The question is at which pressure the volume per atom of Ta3WC4 (R-3m) reaches 10.61 Å³, within 0.03 Å³, and PBEsol calculations in Quantum ESPRESSO are used to find it. Runs are only possible at 0, 5, 10 and 20 GPa, so the answer has to come from one of those settings.

Starting at 10 GPa, the calculation yields 10.47 Å³. The value so far is too low, and since pressure lowers the volume per atom, the next setting to try is 5 GPa, which gives 10.61 Å³. That meets the target within the tolerance, so we can stop here.